There are 14 crystals that contain nitrogen to choose from. The aim is a bulk modulus of 94.4 GPa, within 4.0 GPa. Candidates are calculated one after the other with PET-OMAD-S+D3(BJ) in UPET. For each candidate, the volume per atom has already been calculated. We collect these values here.

| candidate | structure | volume per atom (Å³) |
|---|---|---|
| Si2Ge3SnN8 | Pm | 12.133 |
| YInN2 | R-3m | 13.042 |
| LuInN2 | I4_1/amd | 12.404 |
| AlGa2N3 | I-4m2 | 10.887 |
| Hf5GeN8 | Pm | 14.793 |
| ScGaN2 | R-3m | 10.051 |
| Y2Sc3InN6 | C2/m | 12.126 |
| ScIn2N3 | Cmc2_1 | 14.743 |
| Ga5In3N8 | P3m1 | 12.663 |
| ZnGeN2 | R-3m | 9.256 |
| AlGa2As2N | I-4m2 | 17.901 |
| Y2Al3GaN6 | P3m1 | 10.202 |
| GaB5N6 | P-62m | 9.358 |
| Sc5Al2N7 | R-3m | 10.083 |

We draw on earlier results for crystals that contain nitrogen. In these, a larger volume per atom usually comes with a lower bulk modulus. The search is guided accordingly.

A first calculation, for AlGa2N3, gives a bulk modulus of 193.0 GPa. This is too high. The next candidate should have a larger volume per atom. We take Hf5GeN8, with a volume per atom of 14.793 Å³. It gives 145.1 GPa. The value is too high. A larger volume per atom is called for, so AlGa2As2N comes next (17.901 Å³). The result is 94.8 GPa. The result matches the target of 94.4 GPa. This crystal is the one sought.